This entry documents a search for the pressure at which NiSi2 (fluorite) attains a minimum optical phonon frequency of 324 cm⁻¹ (tolerance 1 cm⁻¹), using PBEsol in CP2K 2026.2. Results exist for the settings 0, 1.5, 3 and 4.5 GPa only. Intermediate settings were not computed.

Starting at 0 GPa, the value obtained is 313 cm⁻¹.

A value that is too low at the outermost setting leaves only one direction open. This was the outcome of the first run, and the search continued with 3 GPa, which gave 325 cm⁻¹.

With this result the target of 324 cm⁻¹ is met within the tolerance, and the search ends.